## Screening crystals that contain carbon by c-axis Drude plasma energy

Using PBE in VASP, we calculate the c-axis Drude plasma energy of 10 crystals that contain carbon one at a time until one comes to 7.676 eV, within 0.100 eV. The table below gives the Fermi velocity for each candidate, as obtained in earlier calculations.

```
candidate  structure  mean Fermi velocity (×10⁵ m/s)
ZrTiC2          R-3m                            5.49
HfCrC2          R-3m                            2.90
Ti2CN         P4/mmm                            5.91
Nb2PC           P3m1                            3.68
TiTaC2        P4/mmm                            6.84
TiMoC            R3m                            2.55
TaNbC2        P4/mmm                            8.47
ZrTaC2          R-3m                            7.19
HfTiC            R3m                            3.12
ZrVC2           R-3m                            3.92
```

Earlier results for crystals that contain carbon show that those with a higher Fermi velocity mostly have a higher c-axis Drude plasma energy, and we use this to guide the choice.

1. Starting with ZrVC2, we get 4.980 eV.
2. That is too low, so next comes a crystal with a higher Fermi velocity: ZrTaC2, whose Fermi velocity is 7.19 ×10⁵ m/s. It gives 6.297 eV.
3. Too low, so we move to a higher Fermi velocity and try TaNbC2 (8.47 ×10⁵ m/s). Its result is 7.719 eV.

This crystal meets the target of 7.676 eV within the tolerance, which ends the search after three runs.